**Adjusting share of S replaced by Te to reach a target lattice parameter c in SiS2 (Ibam)**

For SiS2 (Ibam), the share of S replaced by Te is varied until the lattice parameter c comes to 5.87 Å within 0.05 Å, with each run calculated by r2SCAN+D3(BJ) in VASP. Runs are possible only at the following settings: 0, 25, 50, 75 and 100 %.

The search begins at 25 %, which gives 5.70 Å. The result lies below the target. To find out which way to move, a second run is made at 75 %, giving 6.16 Å. Using a straight line through the two latest results gives about 43 %, and the run at 50 %, the nearest setting, gives 5.89 Å. That is close enough to 5.87 Å, and the search stops after three runs.